**Candidate search for a specified density of states near the Fermi level among crystals that contain tantalum**

This search looked for a crystal among 13 crystals that contain tantalum whose density of states near the Fermi level was 0.76 states/eV per atom to within 0.04 states/eV per atom. Each candidate was calculated separately with PBEsol in SIESTA. Earlier calculations had already given mean nearest-neighbour distance for every candidate. These values are listed below.

| candidate | structure | mean nearest-neighbour distance (Å) |
|---|---|---|
| TaHgS2 | R-3m | 2.66 |
| TaP | NiAs type | 2.52 |
| Ta3Mo | P2/m | 2.77 |
| TiTaSi3Ge | C2 | 2.56 |
| Ta2V3CN4 | Cm | 2.08 |
| TaN | WC type | 2.22 |
| TaAlCN | P3m1 | 1.99 |
| TaNb6 | I4/mmm | 2.84 |
| Li2TaNbSe6 | P4/m | 2.61 |
| HfTaSiC | R3m | 2.33 |
| TaWGe | I4mm | 2.75 |
| TaC | rock salt | 2.22 |
| TaNb | Cmmm | 2.84 |

Among crystals that contain tantalum, a larger mean nearest-neighbour distance had mostly gone with a higher density of states near the Fermi level in earlier results, and the choice was guided by this.

The first candidate was HfTaSiC, with a density of states near the Fermi level of 0.58 states/eV per atom. The value was too low. The search moved to a larger mean nearest-neighbour distance with TaP (2.52 Å), which gave 0.35 states/eV per atom. The result for TaP moved away from the target, against the rule of thumb, so mean nearest-neighbour distance was not all that counted. The search continued. Since the last result fell short of the target, Ta3Mo was tried next, as its mean nearest-neighbour distance of 2.77 Å was larger. It gave 1.04 states/eV per atom. A straight line through the last two results put the target at a mean nearest-neighbour distance of about 2.67 Å. Of the remaining candidates, TaHgS2 came nearest, with 2.66 Å, and it gave 0.39 states/eV per atom. A straight line through the last two results gave about 2.72 Å for the mean nearest-neighbour distance at the target. The candidate left closest to this was TaWGe, at 2.75 Å, and it gave 0.73 states/eV per atom. The candidate TaWGe gave 0.73 states/eV per atom, which met the target, and the search stopped after five runs.